## Determination of the pressure at which LiZnSb (P6_3mc) attains a target band gap

For LiZnSb (P6_3mc), the pressure giving a band gap of 0.726 eV, with a tolerance of 0.010 eV, was searched for. The calculations were carried out at the r2SCAN level using GPAW 26.7.0. For this search, computations are limited to the settings 0, 1.5, 3 and 6 GPa.

The search was started at 0 GPa. The result was 0.819 eV. A value above the target was obtained in the first run, which used a setting at one end of the range. The search is therefore continued on the one remaining side, with 3 GPa. The result is 0.760 eV. The last two results, joined by a straight line, place the target at about 4.7 GPa. At 6 GPa, the nearest setting available, 0.691 eV was obtained. No setting reaches the target within the tolerance. The target of 0.726 eV lies between the results for the neighbouring settings 3 GPa and 6 GPa, but neither result is close enough. The closest is obtained with 3 GPa, at 0.760 eV. A straight line between the two results reaches the target at about 4.5 GPa.